Candidates are taken from 8 crystals that contain silicon and calculated one by one with GPAW at the rSCAN level, until one has an effective hole mass within 0.1 mₑ of 1.1 mₑ. Values of the band gap, known from earlier calculations, are:

| candidate | band gap (eV) |
|---|---|
| ZnAl2SiAs4 (I-42m) | 1.6 |
| Si2Ge (P-3m1) | 0.8 |
| SiS2 (I-42d) | 3.5 |
| ZnAlGaSiAs4 (I-4) | 1.6 |
| YInSi2O7 (C2) | 4.4 |
| ZnGa2SiAs4 (I-42m) | 1.2 |
| CrSi2 (P6_422) | 0.5 |
| LuYSi2O7 (C2) | 5.4 |

Earlier results for crystals that contain silicon show that those with a larger band gap mostly have a larger effective hole mass. This guides the choice of candidates.

For ZnAl2SiAs4, the first candidate, the calculation gives 0.3 mₑ. This is too low, so a crystal with a larger band gap is next: YInSi2O7, with 4.4 eV. It gives 2.5 mₑ. This is too high, so a crystal with a smaller band gap is next: SiS2, with 3.5 eV. It gives 1.1 mₑ. The result matches 1.1 mₑ, so this crystal is the one sought. The search ends after three runs.